To identify which of 15 crystals with the Heusler structure has a minimum optical phonon frequency of 239 cm⁻¹, within 5 cm⁻¹, candidates are calculated singly with PBE in VASP. Each candidate is listed below with its mean atomic mass, which is already known.

| candidate | mean atomic mass (u) |
|---|---|
| Zr2HfGa | 107.7 |
| LiAg2Sn | 85.3 |
| Li2LaGa | 55.6 |
| Zr2HfAl | 97.0 |
| ScZn2Ru | 69.2 |
| Al2NiRu | 53.4 |
| TiCu2Ag | 70.7 |
| Zr2HfZn | 106.6 |
| Zr2HfIn | 118.9 |
| AlNi2W | 82.1 |
| InSn2Sb | 118.5 |
| CrCo2Si | 49.5 |
| LiCd2Ru | 83.2 |
| MgInAg2 | 88.7 |
| Al2NiMo | 52.2 |

The choice of candidates follows a trend seen in earlier results for crystals with the Heusler structure, where a higher mean atomic mass mostly goes with a lower minimum optical phonon frequency.

1. Candidate 1 is LiAg2Sn, and the result is 81 cm⁻¹.
2. Since the value falls short of the target, a crystal with a lower mean atomic mass is chosen next. This is Al2NiMo, at 52.2 u, which gives 177 cm⁻¹.
3. This is below the target, so the next candidate has a lower mean atomic mass: CrCo2Si, with a mean atomic mass of 49.5 u. It gives 240 cm⁻¹.

The search ends here, since this crystal meets the target within the tolerance.